Among 12 crystals that contain nitrogen, I looked for one with an effective hole mass of 0.407 mₑ within 0.040 mₑ, calculating the effective hole mass with r2SCAN in GPAW 26.7.0 for one candidate at a time. I took the crystal structures from earlier relaxations performed with PBE.

Earlier calculations provide the band gap for each of the candidates. These values are collected in the table below.

\begin{tabular}{lrr}
\hline
candidate & structure & band gap (eV) \\
\hline
Al2GaB3P3N3 & P31m & 1.33 \\
ZnSiN2 & P3m1 & 1.05 \\
ScBe2N2Cl & P-6m2 & 0.60 \\
YScAlN3 & P3m1 & 0.78 \\
AlGa5N6 & Cm & 2.61 \\
Li6Br3N & I4/m & 2.76 \\
B2PN & R3m & 0.51 \\
LiPN2 & I-42d & 4.32 \\
ScBN2 & P3m1 & 2.42 \\
Ga2InB3N6 & P3m1 & 0.88 \\
GaInN2 & Cm & 0.70 \\
AlGaIn2N4 & Cm & 1.12 \\
\hline
\end{tabular}

Among crystals that contain nitrogen, a larger band gap has in earlier calculations mostly gone together with a larger effective hole mass, and I relied on this to choose the next candidate.

1. The search opened with B2PN, which yielded 0.286 mₑ.
2. Since the result is below the target, the next candidate was GaInN2, with a larger band gap of 0.70 eV. This gave 0.223 mₑ.
3. With GaInN2, the value went the wrong way, despite the rule of thumb. I conclude that the band gap is not all that counts, and I continued with the remaining candidates. With the result too low, I selected ZnSiN2, which has a larger band gap of 1.05 eV. It yielded 0.696 mₑ.
4. A linear estimate from the last two results places the target near a band gap of 0.84 eV. The nearest remaining candidate is Ga2InB3N6, with 0.88 eV, which gave 1.001 mₑ.
5. The calculation for Ga2InB3N6 departs from the rule of thumb, moving away from the target. Other factors besides the band gap evidently play a role. I proceeded with the search. Since the result is above the target, the next candidate was YScAlN3, with a smaller band gap of 0.78 eV. This gave 0.440 mₑ.

The crystal thus meets the criterion, and the search was complete after five runs.